This memo tracks a search: for Hf4CoIr3Sb4 (P-43m), what strain along [111] under uniaxial stress brings the uniaxial stress to -3.4 GPa within 0.6 GPa? Each run uses PBEsol in VASP. The choice is restricted to the settings we can actually run, which are -3, -1.5, +1.5 and +3 %.

We start at +1.5 % and get 3.0 GPa. So far the result is too high. We know that more stretching needs more tensile stress, so that points to -3 % as the next setting. It gives -6.6 GPa. A linear estimate from the last two points puts the target near -1.5 %, so we run the closest setting, -1.5 %, and get -3.2 GPa. The search ends here, since this is within the tolerance. Total: three runs.